This search looks for the biaxial strain in the (0001) plane that brings the density of GaBPN (P3m1) to 4.108 g/cm³ within 0.007 g/cm³. All runs use CHGNet 0.3.0 in the chgnet package. The available settings were limited to -1.5, 0, +1.5 and +3 %.

With the setting at 0 %, the first result is 4.215 g/cm³.

The value so far is too high. Since stretching a crystal usually lowers its density, the next setting is +3 %, which gives 4.107 g/cm³.

With this value inside the tolerance, the search stops after two runs.

By interpolating between the runs, the setting that gives exactly 4.108 g/cm³ comes to about +2.97 %.